At which biaxial strain in its plane does the effective electron mass of Cr3InCl4O4 (single layer) come to 0.789 mₑ, within 0.020 mₑ? This question is addressed by PBEsol calculations performed with GPAW. The search is restricted to the discrete settings -1.5, -0.75, 0, +0.75 and +1.5 %.

At 0 %, the first run returns 0.897 mₑ. As the result lies above the target and the direction of change is not yet known, a second calculation is carried out at +0.75 %. It gives 0.840 mₑ. A linear estimate from the two latest runs gives approximately +1.42 %. Running at the nearest available setting, +1.5 %, yields 0.791 mₑ. The result agrees with 0.789 mₑ to within the tolerance, so the search ends here, after three runs in total.

For reference, the complete set of runs is given below in order of execution.

| strain (%) | electron mass (mₑ) |
|---|---|
| 0 | 0.897 |
| 0.75 | 0.840 |
| 1.5 | 0.791 |